One at a time, 14 films that contain gallium are calculated with PBEsol in VASP 6.6.1 until one has a band gap of 1.551 eV, within 0.060 eV.

For each candidate, the mean nearest-neighbour distance is known from earlier calculations:

```
candidate          crystal structure                     film  mean nearest-neighbour distance (Å)
AlGaS3(100)                     C2/m                   22.7 Å                                 2.29
Hf3Ga2Ru5(110)                     –  11 Å, Ga at the surface                                 2.64
AlGaCu2O4(10-10)               P-3m1                   12.6 Å                                 1.87
Al3GaInP5(11-20)                 R3m                    7.8 Å                                 2.35
Al4GaP5(11-20)                   R3m                    5.8 Å                                 2.34
GaNi6Si(111)                       –   8 Å, Si at the surface                                 2.43
Al3GaSb4(11-20)                  R3m                    8.7 Å                                 2.65
Al2GaInSb2P2(010)                 Cm                    4.1 Å                                 2.41
InGaZnO4(11-20)                  R3m                    6.6 Å                                 1.94
Ga3AsP2(100)                   I-4m2                    5.8 Å                                 2.36
LuGa3(111)                Cu3Au type                    4.8 Å                                 2.67
NbGaO4(110)                     C2/m                    7.2 Å                                 1.84
AlGaInN3(010)                     Cm                    9.8 Å                                 1.91
YAl2GaN4(010)                   C2/m                    6.1 Å                                 1.91
```

Earlier results for films that contain gallium show that those with a larger mean nearest-neighbour distance mostly have lower values of band gap. This guides the choice. The search starts with Hf3Ga2Ru5(110): 0.000 eV. The value is too low, so AlGaS3(100) is tried next for its smaller mean nearest-neighbour distance of 2.29 Å. It gives 0.782 eV. The last two results, joined by a straight line, suggest a mean nearest-neighbour distance of about 1.95 Å. Among the rest, InGaZnO4(11-20) (1.94 Å) is nearest. It gives 1.588 eV. This is the crystal that was looked for, and the search ends.